There are 10 crystals of space group Pm to choose from, and the aim is a shear modulus of 31.46 GPa, within 1.00 GPa. Each candidate's shear modulus is computed separately at the r2SCAN level in VASP 6.6.1.

From earlier work, the mean nearest-neighbour distance is available for each of the candidates, and is collected in the following table.

```
candidate      mean nearest-neighbour distance (Å)
Al4AsP3                                      2.378
Si7Pb                                        2.383
Si7Sn                                        2.378
Cd4TeSeS2                                    2.599
Si7Ge                                        2.355
AlIn3N4                                      2.021
Al2Ga2Sb2AsP                                 2.471
Al2In2SbAs3                                  2.525
Al2GaInSb2As2                                2.560
Al3GaSb4                                     2.667
```

Which candidate to try is decided with reference to crystals of space group Pm, for which earlier work shows that a larger mean nearest-neighbour distance is mostly accompanied by a lower shear modulus.

We begin with Al2In2SbAs3, which gives 33.49 GPa.

The value lies above the target, and Al2GaInSb2As2, whose mean nearest-neighbour distance of 2.560 Å is larger, is tried next. The result is 32.02 GPa.

As the value lies within the tolerance of the target, this crystal is the one sought, found after two runs.